## Target mean nearest-neighbour distance of Al3Fe5 (Cmmm): scan over strain along [001] under uniaxial stress

The question was at which strain along [001] under uniaxial stress the mean nearest-neighbour distance of Al3Fe5 (Cmmm) would come to 2.4066 Å, with a tolerance of 0.0008 Å. Calculations with PBEsol in VASP 6.6.1 were used to answer it. Only the settings -1.5, -0.75, 0, +0.75 and +1.5 % were accessible to the calculations.

We started at 0 %, which gave 2.4183 Å. So far the value had been too high. It is established that stretching a crystal usually moves its atoms apart, so −1.5 % was chosen for the next run, and it gave 2.4064 Å.

The value fell within the tolerance around the target of 2.4066 Å, which ended the search. By interpolating between the runs, we estimated that exactly 2.4066 Å lay at about −1.475 %.